For V3As (Pm-3n), the share of V replaced by Nb giving a volume per atom of 16.0 Å³ within 0.2 Å³ is located with PBEsol calculations in the unnamed code. The settings available for runs are limited to 0, 33.3, 50, 83.3 and 100 %.

Starting at 33.3 %, the result is 14.1 Å³. Since the result is too low and one run does not show the direction, 50 % is tried next. The result is 14.7 Å³. A straight line through the last two runs reaches the target at about 86 %. The nearest available setting is 83.3 %, which gives 15.9 Å³. The target of 16.0 Å³ is thus met within the tolerance, and the search is concluded after three runs.

The runs are summarised in the following table, in order of execution.

| share replaced (%) | volume per atom (Å³) |
|---|---|
| 33.3 | 14.1 |
| 50 | 14.7 |
| 83.3 | 15.9 |